Finding the share of Te replaced by S that gives Ge7SnTe3Se5 (Pm) the wanted formation energy

This search looks for the share of Te replaced by S at which the formation energy of Ge7SnTe3Se5 (Pm) equals −0.33 eV/atom, with a tolerance of 0.01 eV/atom. The calculations are done with rev-vdW-DF2 in Quantum ESPRESSO 7.5. The accessible settings are limited to 0, 33.3, 66.7 and 100 %.

Starting at 66.7 %, the calculation returns −0.28 eV/atom. The result lies above the target. To learn which way to move, a second run is made at 33.3 %. It gives −0.23 eV/atom. The last step went the wrong way. The next run is therefore at 100 %, on the other side, and gives −0.33 eV/atom. This meets the tolerance. The search is complete.